Finding the strain along [100] under uniaxial stress that gives a target volume per atom for Si5Ge6Sn (Pmm2)

For Si5Ge6Sn (Pmm2), I searched for the strain along [100] under uniaxial stress that gives a volume per atom of 22.150 Å³ within 0.010 Å³, using PBEsol in VASP 6.6.1. There are no runs outside -1.5, -1, -0.5 and 0 %, so intermediate settings cannot be checked.

I began at 0 % and got 22.281 Å³. Current result: too high. Stretching a crystal usually gives it more volume, so the correction points one way, and -1 % is the next run. It gives 22.149 Å³. That is within the tolerance of the target, so the search stops here after two runs.